Worked solution: matching the minimum direct gap of Al4GaInN6 (P3m1) by choice of pressure

Problem: at which pressure does the minimum direct gap of Al4GaInN6 (P3m1) reach 3.373 eV, within 0.007 eV? I answer this with PBE0@PBE calculations in GPAW 26.7.0. I did not relax the structures again, as this had been done beforehand with PBEsol. Only the following settings can be computed: 0, 2.5, 5, 7.5 and 10 GPa.

I start at 0 GPa, which gives 3.283 eV. Starting from the extreme setting gave a value that is too low, so I move inward to 2.5 GPa. The result is 3.323 eV. A straight line through the last two runs reaches the target at about 5.6 GPa. The nearest available setting is 5 GPa, which gives 3.360 eV. Since the last step helped but did not reach the target, I go further, to 7.5 GPa. The result is 3.395 eV. The target of 3.373 eV lies between the results for 5 GPa and 7.5 GPa, which are neighbouring settings, but neither result is within the tolerance. The closest is 5 GPa, with 3.360 eV. A straight line between the two results reaches the target at about 5.9 GPa.